Objective: find the strain along [0001] under uniaxial stress at which the volume per atom of Al3AsP2 (P3m1) reaches 21.911 Å³, within 0.010 Å³. Method: PBE calculations in GPAW. Only the settings -1, -0.5, 0, +0.5 and +1 % can be run.

A first calculation at 0 % returns 21.779 Å³. Stretching a crystal usually gives it more volume. With the value too low, this points to +1 % as the next setting. Result: 21.910 Å³. This satisfies the tolerance, so no further runs are needed. Total: two runs.